Which of 11 films with (110) faces that contain iridium has a surface energy of 1.386 J/m² within 0.060 J/m²? Candidates calculated in turn with MACE-MPA-0 using MACE.

Candidates with their mean nearest-neighbour distance, as calculated before:

| candidate | crystal structure | film | mean nearest-neighbour distance (Å) |
|---|---|---|---|
| Al2CoIr(110) | Heusler | 8.3 Å | 2.506 |
| NiIrSiGe(110) | Pmm2 | 4.5 Å | 2.431 |
| Al3NiCuIr(110) | P4mm | 8.4 Å | 2.501 |
| AlIr(110) | CsCl type | 8.4 Å | 2.567 |
| VIr(110) | P4/mmm | 7.7 Å | 2.636 |
| CuIr(110) | P4/mmm | 15.0 Å | 2.612 |
| TiIrSi2(110) | Pmc2_1 | 8.9 Å | 2.417 |
| PdIr(110) | P4/mmm | 3.9 Å | 2.562 |
| Ni2CuIr(110) | Pmmm | 8.5 Å | 2.543 |
| Ni2AuIr(110) | Pmmm | 6.5 Å | 2.557 |
| Co3IrRu(110) | I4mm | 7.4 Å | 2.431 |

Among films with (110) faces that contain iridium, those with a larger mean nearest-neighbour distance have mostly had a higher surface energy in earlier results, so the search uses mean nearest-neighbour distance as a guide. Run 1, Ni2CuIr(110): surface energy 1.803 J/m². Above target, so smaller mean nearest-neighbour distance next: Al3NiCuIr(110), mean nearest-neighbour distance 2.501 Å, gives 1.369 J/m². Accepted as the crystal looked for. Total: two runs.